Search log for YbTe (rock salt): which thickness of a film with (001) faces gives an electron affinity of 2.781 eV, with a tolerance of 0.008 eV? Each point is an r2SCAN calculation in VASP 6.6.1. Available settings for the runs: 6.2, 9.3, 12.5 and 15.6 Å, and no others.

Run 1, at 12.5 Å, comes out at 2.914 eV. That is too high, and one run does not show which way to move, so a second run goes at 9.3 Å. It gives 2.783 eV. Close enough to 2.781 eV. Done after two runs.